A target elastic constant C11 among crystals of space group P-3m1

This search goes through 11 crystals of space group P-3m1 one at a time, calculating the elastic constant C11 with PET-OMat-S in UPET, until one reaches 246.10 GPa within 10.00 GPa.

The table gives the volume per atom of each candidate, taken from earlier calculations.

```
candidate     volume per atom (Å³)
Y2O3                          13.7
HfPdTe4                       29.0
ScIn2N3                       12.5
ZrHfMoN3                      11.3
Ni3CuAu2Sn6                   19.5
Nb2N3                         10.7
Fe3Co4Ni2Ge3                  11.8
AuSn2Sb                       27.6
Al6Ni2Ru                      15.8
LaIn2N3                       14.8
BaCd2P2                       26.2
```

The choice is guided by earlier results for crystals of space group P-3m1: in these, a larger volume per atom usually comes with a lower elastic constant C11. The search starts with Al6Ni2Ru, giving 163.40 GPa. Too low. A smaller volume per atom should help, so Fe3Co4Ni2Ge3 (11.8 Å³) comes next, giving 247.13 GPa. This meets the target of 246.10 GPa, so it is the crystal in question.